**Screening crystals that contain indium for a chosen value of the minimum direct gap**

Here the search runs over 8 crystals that contain indium, seeking a minimum direct gap of 2.2 eV within 0.1 eV. We compute one candidate at a time, with r2SCAN in VASP. The following table collects the mean nearest-neighbour distance of the candidates, as found in earlier calculations.

\begin{tabular}{lrr}
\hline
candidate & structure & mean nearest-neighbour distance (Å) \\
\hline
In5As2P3 & Cm & 2.575 \\
InAgO2 & R-3m & 2.108 \\
MgZnGa2In2O8 & Pm & 1.984 \\
InCdPS & R3m & 2.536 \\
AlIn4P5 & I-4m2 & 2.503 \\
GaInN2 & R3m & 1.997 \\
In4TeSeS2 & Fmm2 & 2.767 \\
In3AsP2 & Pmm2 & 2.573 \\
\hline
\end{tabular}

The choice is guided by what earlier results show for crystals that contain indium, namely that a larger mean nearest-neighbour distance mostly comes with a smaller minimum direct gap. We calculate GaInN2 first and obtain 0.5 eV. The result lies below the target. We therefore move to MgZnGa2In2O8, with a smaller mean nearest-neighbour distance of 1.984 Å, and obtain 2.2 eV. This is the crystal we were looking for, and the search ends here.